One of 13 crystals of space group P6/mmm is to be found whose mean nearest-neighbour distance is 2.17 Å, to within 0.04 Å. PBEsol calculations in VASP treat one candidate at a time.

For all candidates, the mean atomic mass is already available:

| candidate | mean atomic mass (u) |
|---|---|
| ZrCo3B2 | 48.27 |
| InSb2 | 119.45 |
| YCo5 | 63.93 |
| EuAu5 | 189.47 |
| LaMn3Si2 | 59.98 |
| ScNi3B2 | 40.44 |
| Mg3TiB8 | 17.27 |
| MgCu2 | 50.47 |
| Zr | 91.22 |
| LaNi3B2 | 56.10 |
| NiC6 | 18.68 |
| BaLaSi4 | 64.76 |
| LaIr3Si2 | 128.62 |

Guide: among crystals of space group P6/mmm, earlier results link a higher mean atomic mass with a larger mean nearest-neighbour distance in most cases. First candidate: InSb2, with 3.10 Å. The value exceeds the target, so the choice moves to a lower mean atomic mass. Mg3TiB8 (17.27 u) gives 1.99 Å. The last two results give a linear estimate of about 33.84 u for the mean atomic mass. Among the rest, ScNi3B2 (40.44 u) is nearest. It gives 2.19 Å. This is the crystal sought, and the search stops here after three runs.